We want the pressure at which Ta2O5 (Cmmm) has a mean nearest-neighbour distance of 1.9296 Å, to within 0.0010 Å. To find it we run PBEsol in GPAW at several settings. The setup allows runs at 0, 2.5, 5 and 7.5 GPa and at nothing in between.

Starting point: 7.5 GPa, which gives 1.9174 Å. The current result is too low. It helps to recall that pressure usually brings the atoms closer together. Following that, we moved to 5 GPa, with a result of 1.9237 Å. From the last two runs, a straight line predicts the target at roughly 2.7 GPa. The nearest setting on offer is 2.5 GPa. It yields 1.9303 Å. That is within the tolerance, so the search ends here.

For reference, here are all the runs from this entry, in the order they were done.

```
pressure (GPa)  mean nearest-neighbour distance (Å)
7.5                                          1.9174
5                                            1.9237
2.5                                          1.9303
```